### Locating a desired effective electron mass among crystals of three elements

Calculations with SCAN in GPAW, performed for one candidate at a time, were used to find which of 11 crystals of three elements has an effective electron mass of 0.179 mₑ, within 0.020 mₑ.

For each candidate, the table below lists the minimum direct gap from earlier calculations.

\begin{tabular}{lr}
\hline
candidate & minimum direct gap (eV) \\
\hline
CsGeBr3 (cubic perovskite) & 0.67 \\
Cd4SeS3 (P-43m) & 1.29 \\
Al2SbP (P-4m2) & 0.95 \\
TiNiGe (half-Heusler) & 1.63 \\
GaBP2 (P3m1) & 1.32 \\
KTaO3 (cubic perovskite) & 3.24 \\
Al3AsP2 (P3m1) & 2.90 \\
In2SiF6 (Fm-3m) & 4.19 \\
CsPbI3 (cubic perovskite) & 1.51 \\
SnSiO4 (Cmmm) & 3.09 \\
CsCdBr3 (cubic perovskite) & 1.74 \\
\hline
\end{tabular}

In earlier results for crystals of three elements, those with a larger minimum direct gap were mostly found to have a larger effective electron mass, and the candidates were selected accordingly.

We began with Al3AsP2, whose effective electron mass comes out as 0.323 mₑ. Next, CsCdBr3 was chosen for its smaller minimum direct gap of 1.74 eV, since the previous value was too high. It yields 0.186 mₑ. With this result within the tolerance, the crystal meets the target of 0.179 mₑ, and no further candidates were examined.